Calculations with PBE in VASP are used to determine the biaxial strain in the (110) plane at which AlP (zinc blende) attains a maximum zone-centre phonon frequency without LO shift of 436 cm⁻¹, to within 1 cm⁻¹. Only the settings -3, -2, -1 and 0 % are open to calculation, which means that the value in question has to be located within this fixed set.

Starting at −3 %, one obtains 452 cm⁻¹.

The search began at an end of the available settings, where the result proved too high. With every remaining option on the opposite side, the natural next step was −1 %, and it produced 436 cm⁻¹. The result falls within the tolerance of the target, and the search is complete after two runs.